We search for the pressure that brings the mean nearest-neighbour distance of Li2ZrMoO6 (R3) to 1.892 Å ± 0.002 Å. All runs use PET-OMAD-S in UPET. The choice of setting is limited to 0, 2.5, 5 and 7.5 GPa.

At 0 GPa, the first run gives 1.933 Å. The last result is too high, and pressure usually brings the atoms closer together. The next setting is 2.5 GPa. It yields 1.917 Å. A straight line through the last two runs reaches the target at about 6.4 GPa. The nearest available setting is 7.5 GPa. It gives 1.892 Å. The result meets the target of 1.892 Å within the tolerance. The search ends after three runs.